**Setting the strain normal to the plane of TiTa (Cmmm): a search over biaxial strain in the (010) plane**

The question is which biaxial strain in the (010) plane brings the strain normal to the plane of TiTa (Cmmm) to 1.063 %, within 0.100 %. Calculations with PBE in the unnamed code answer it. The available settings are limited to -1, -0.5, +0.5 and +1 %.

At +0.5 % the result is -0.548 %.

The result so far is too low, and a crystal that is stretched in a plane usually gets thinner across it. This points to -1 %, which gives 1.115 %.

This meets the target. Result: -1 %, 1.115 %, after two runs.